### Search over pressure for a chosen mean nearest-neighbour distance in ZrTaNb4N6 (C2/m)

Aim: find the pressure at which ZrTaNb4N6 (C2/m) has a mean nearest-neighbour distance of 2.1697 Å, within 0.0008 Å. Calculations with PBEsol in CP2K. Available settings for the runs: 0, 2.5, 5 and 7.5 GPa. No other values can be run.

Initial setting 5 GPa. Result: 2.1748 Å. Current value: too high. Since pressure usually brings the atoms closer together, the next setting is 7.5 GPa. Result: 2.1699 Å. That meets the target 2.1697 Å within tolerance. Search stopped after two runs.